This section determines, by LDA calculations in GPAW 26.7.0, the pressure that brings the density of InAlSb2 (P-4m2) to 5.409 g/cm³ with a tolerance of 0.030 g/cm³. The set of permitted settings is limited to 0, 2, 4 and 8 GPa, and any run must use one of these.

Run one is made at 0 GPa and gives 5.227 g/cm³. The value so far is too low. Since pressure raises the density, the next setting lies on the side this indicates, and 4 GPa gives 5.582 g/cm³. Fitting a straight line to the last two results puts the target at roughly 2.1 GPa. The closest setting that can be used is 2 GPa, and it gives 5.414 g/cm³. The result is within tolerance, which concludes the search.